## Which of the films with (11-20) faces has the required ionisation energy

Target: an ionisation energy of 5.905 eV, within 0.030 eV, among 8 films with (11-20) faces. Candidates were calculated one by one with r2SCAN+D4 in the unnamed plane-wave code. Relaxation of the structures had been done with r2SCAN ahead of these runs. The band gap of each candidate is already known from earlier calculations:

```
candidate         crystal structure    film  band gap (eV)
GaInBiAs(11-20)                 R3m  11.0 Å          0.572
MgZnSe2(11-20)                 P3m1   8.3 Å          2.983
Al2In2P3N(11-20)               P3m1   9.6 Å          1.124
Zn2BeSe2S(11-20)               P3m1   9.5 Å          2.812
GaInAs2(11-20)                  R3m   8.3 Å          1.366
HgZnTe2(11-20)                  R3m   4.4 Å          1.918
MgS2(11-20)                    R-3m   4.0 Å          2.090
ZnHgTeSe(11-20)                P3m1   8.5 Å          1.524
```

Earlier results for films with (11-20) faces suggest that the ionisation energy is mostly higher where the band gap is larger, and the search uses this as a guide.

The search starts with GaInBiAs(11-20), giving 4.581 eV.

The value is too low, so the next candidate, Zn2BeSe2S(11-20), has a larger band gap (2.812 eV). It yields 6.032 eV.

The value is too high, so the next candidate, MgS2(11-20), has a smaller band gap (2.090 eV). It yields 5.913 eV.

This is the crystal sought, so the search ends here.